The question is at what biaxial strain in the (0001) plane the mean nearest-neighbour distance of Ge3N4 (P6_3/m) equals 1.850 Å, give or take 0.001 Å. Each run is a PET-OMAD-S calculation in UPET 0.3.1. Only a fixed set of settings can be run here: 0, +1, +2 and +3 %.

We start at +3 % and get 1.856 Å.

So far the result is too high. We know that stretching a crystal usually moves its atoms apart. That points to +2 %, which gives 1.850 Å. Close enough to the target of 1.850 Å. The search ends after two runs.